### Searching among crystals that contain mercury for a target volume per atom

This section identifies a crystal among 9 crystals that contain mercury whose volume per atom equals 12.26 Å³ within 0.80 Å³. Each candidate is calculated in turn with PBE in the unnamed plane-wave code.

The table below lists the mean atomic mass, which we know in advance for all candidates.

```
candidate    structure  mean atomic mass (u)
HgPt3Ru           P4mm                   177
HgSi4            Im-3m                    63
LiHgS           P4/nmm                    80
LiHg2      cubic Laves                   136
Cd3HgTe4         P-4m2                   131
HgPd2           P6/mmm                   138
NaBe6Hg          Fm-3m                    35
RbHg            P6/mmm                   143
HgTe              P3m1                   164
```

Among crystals that contain mercury, earlier results indicate that the mean atomic mass and the volume per atom mostly rise together, with a higher mean atomic mass pointing to a larger volume per atom. This guides the search.

HgPd2 comes first, with a calculated volume per atom of 17.41 Å³. The value exceeds the target. We therefore choose Cd3HgTe4, whose mean atomic mass is lower at 131 u, and obtain 36.37 Å³. The rule of thumb fails for Cd3HgTe4, whose result lies further from the target. The mean atomic mass alone thus does not determine the result, and we continue. Since the result is too high, the next candidate has a lower mean atomic mass. HgSi4 (63 u) gives 22.19 Å³. A lower mean atomic mass should lower the result, so we calculate NaBe6Hg, with 35 u, and find 11.81 Å³. With this result inside the tolerance, the search identifies this crystal and concludes after four runs.